Which strain along [001] under uniaxial stress gives Al2InSb3 (Cm) a minimum direct gap of 0.91 eV, allowing 0.02 eV? The answer comes from calculations with r2SCAN+D3(BJ)-ATM, run in the unnamed plane-wave code. Runs can only be done at 0, +1.5, +3 and +4.5 %. Nothing in between is available.

A first run at 0 % gives a value of 1.25 eV.

With the first run at an extreme setting giving too high a value, there was only one way to go, and +3 % was run next, giving 1.06 eV.

A straight line through the two latest runs crosses the target at about +5.4 %. The run at +4.5 %, nearest to this, gives 0.92 eV.

This lies within the tolerance, and the search ends.